# Screening crystals that contain gallium for a target effective electron mass

We search 14 crystals that contain gallium for one with an effective electron mass of 0.06 mₑ, give or take 0.01 mₑ, running PBEsol in GPAW for one candidate at a time.

Earlier calculations supply the minimum direct gap of the candidates. They appear in the following table.

| candidate | structure | minimum direct gap (eV) |
|---|---|---|
| Ga5InAs3P3 | Pm | 0.6 |
| Ga2CS | R3m | 1.1 |
| NaGaS2 | I-42d | 2.5 |
| MgGa2Se4 | I-42m | 1.1 |
| GaCu2BSe4 | I-4 | 0.9 |
| AlGaCu2Te2Se2 | C2 | 0.4 |
| Ga3In5Se8 | C2 | 0.6 |
| GaSnF5 | Immm | 3.8 |
| SrAlGaSe4 | P4/nbm | 2.0 |
| GaBiS3 | P2_1/m | 1.5 |
| GaAgSeS | I2_12_12_1 | 0.6 |
| Ga2B3P5 | Imm2 | 0.7 |
| Ga2Se3 | Cc | 1.0 |
| K2GaInSe4 | I-42m | 2.0 |

Within crystals that contain gallium, earlier results show that a larger minimum direct gap mostly means a larger effective electron mass. The search relies on this rule for these crystals only. GaSnF5 goes first, with an effective electron mass of 0.57 mₑ. The result lies above the target. Next is Ga5InAs3P3, whose minimum direct gap is smaller (0.6 eV), and it yields 0.06 mₑ. That settles it. This crystal is the one sought, found after two runs.